**Picking from crystals that contain antimony a crystal with the right density**

Among 14 crystals that contain antimony, the aim was to find one whose density is 4.8 g/cm³, give or take 0.2 g/cm³. Each candidate was calculated in turn with PET-OMat-S, using UPET.

Here are the candidates with their mean atomic mass, which we already know:

```
candidate,structure,mean atomic mass (u)
FeNi2SbO6,R3,39.10
Ge3Sb4,P6_3/m,100.70
Al2InSbP2,I-4m2,58.75
VPb2SbO6,Amm2,68.31
Al2GaIn5Sb2P6,Fmm2,70.45
BaCdSb2,I4/mmm,123.31
LaPd2Sb2,P4/nmm,119.05
AgSb,P4/mmm,114.81
Ga5SbAs2P4,Cm,62.01
AlGaSbN,R3m,58.12
Al5InSb4As2,Cm,73.88
SnPbBiSb,R3m,164.16
Al2InSb2As,P3m1,81.20
Bi3Sb4Br3,C2/m,135.37
```

Among crystals that contain antimony, a higher mean atomic mass usually goes with a higher density, at least in earlier results. That steered which candidates I picked. The search began with Al2InSb2As, giving 4.5 g/cm³. Since the result is below the target, I picked AgSb, whose mean atomic mass is higher, at 114.81 u. It came out at 8.3 g/cm³. That is too high, so the next candidate had a lower mean atomic mass: Ge3Sb4, at 100.70 u. It gave 4.9 g/cm³. So this is the crystal in question, and the search ended after three runs.